This search runs through 11 crystals of space group I-4, one r2SCAN calculation in the unnamed code at a time, until an effective electron mass of 0.134 mₑ, within 0.020 mₑ, turns up.

Earlier work has calculated the minimum direct gap for all candidates. The table lists them.

| candidate | minimum direct gap (eV) |
|---|---|
| CuAu2PS4 | 0.8 |
| ScAsO4 | 5.4 |
| LiAl2AgSe4 | 2.7 |
| AgGeBO4 | 2.7 |
| AlGaCdSe4 | 2.4 |
| Zn2SiGeSb4 | 0.5 |
| AlGaCu2Te4 | 1.1 |
| BeTeO4 | 3.8 |
| Na2GaInS4 | 2.8 |
| AgSiBO4 | 3.5 |
| AgSnBO4 | 1.6 |

Earlier results for crystals of space group I-4 show that those with a larger minimum direct gap mostly have a larger effective electron mass as well. This trend guides the choice of candidates.

The first candidate is AlGaCu2Te4, and its effective electron mass comes out at 0.231 mₑ. That is too high, so we pick a crystal with a smaller minimum direct gap: Zn2SiGeSb4, with 0.5 eV. It gives 0.141 mₑ. This is the crystal the search is after, found after two runs.